For NbC (rock salt), we seek the pressure giving a Fermi velocity of 7.955 ×10⁵ m/s, with a tolerance of 0.007 ×10⁵ m/s, from RPBE calculations carried out in GPAW. Calculations are available only at 0, 1.5, 3 and 4.5 GPa.

The first run, at 1.5 GPa, gives 7.972 ×10⁵ m/s. The value is too high. One run cannot indicate the direction, so we add a second run at 3 GPa, which gives 8.007 ×10⁵ m/s. The last step moved in the wrong direction, so the next run is at 0 GPa, on the other side. It gives 7.936 ×10⁵ m/s. Although 7.955 ×10⁵ m/s falls between the results for the adjacent settings 0 GPa and 1.5 GPa, neither lies within the tolerance. The closest result is 7.972 ×10⁵ m/s, from 1.5 GPa. A linear estimate between the two places the target at about 0.8 GPa.